A search among crystals of four elements for a given minimum direct gap

Target: a minimum direct gap of 0.566 eV, within 0.100 eV. Candidates: 11 crystals of four elements. Method: LDA in GPAW 26.7.0, one candidate per run. The crystal structures were relaxed with PBE beforehand. The known mean atomic masses of the candidates are as follows.

```
candidate   structure  mean atomic mass (u)
NaSnIBr2       P4/mmm                 85.68
LuYAl2O6        I-42m                 41.38
Zn3Sn5SeS7       P3m1                 68.32
Sr6SiGeO2        Imm2                 65.84
KAgPdBr4         Pmmm                 81.86
LaLu2YO6        P-3m1                 67.38
KScHf2O6       P4/mmm                 53.70
Li2ZrMoO6          R3                 29.70
Ga2Cd3SnO8         Cm                 51.67
LuY2ClO4       P4/mmm                 56.53
ZrTlCuS3         Cmcm                 75.89
```

The choice follows a trend from earlier results for crystals of four elements: where the mean atomic mass is higher, the minimum direct gap is mostly smaller.

A first calculation, for KScHf2O6, gives 2.061 eV. This is too high, so a crystal with a higher mean atomic mass is next: ZrTlCuS3, with 75.89 u. It gives 0.592 eV. This crystal matches the target of 0.566 eV. No further candidates are needed.